At which thickness of a film with (001) faces does the density of states near the Fermi level of TiSi (Pnma) reach 0.86 states/eV per atom, within 0.02 states/eV per atom? To answer this, calculations with PBE in GPAW are run at several settings. For this question we are restricted to runs at 5, 7.5, 10 and 12.5 Å.

We begin at 5 Å, where the calculation yields 1.26 states/eV per atom.

With the first setting at the end of the range giving a value that is too high, there is only one direction left in which to look. The search therefore continues with 10 Å, which yields 0.87 states/eV per atom.

This lies within the tolerance of the target, so the search ends here.